Ti2NbAl10W3 (P4mm): determination of the biaxial strain in the (110) plane required for a specified volume per atom

The task is to find the biaxial strain in the (110) plane at which the volume per atom of Ti2NbAl10W3 (P4mm) reaches 14.583 Å³, to within 0.050 Å³. Calculations with LDA in VASP are used to answer it. Calculations can only be run at the following settings: -1.5, 0, +1.5 and +3 %.

The first run, at 0 %, gives 14.948 Å³. With the current result too high, the search moves to -1.5 %, because stretching a crystal usually gives it more volume. The new value is 14.606 Å³. That lies within tolerance, and no further runs are needed.